The biaxial strain in the (0001) plane required for a target strain normal to the plane of Nb2V2WC5 (R-3m)

At which biaxial strain in the (0001) plane does the strain normal to the plane of Nb2V2WC5 (R-3m) reach 1.846 %, within 0.200 %? PET-OMAD-S calculations in UPET answer this. Calculations are available only at the following settings: -2, -1, +1 and +2 %.

A first run is made at −1 %. It gives 0.959 %.

Because a crystal that is stretched in a plane usually gets thinner across it and the value so far is too low, −2 % is the setting to try next. It gives 1.859 %. The target of 1.846 % is thus met within the tolerance, and the search stops here.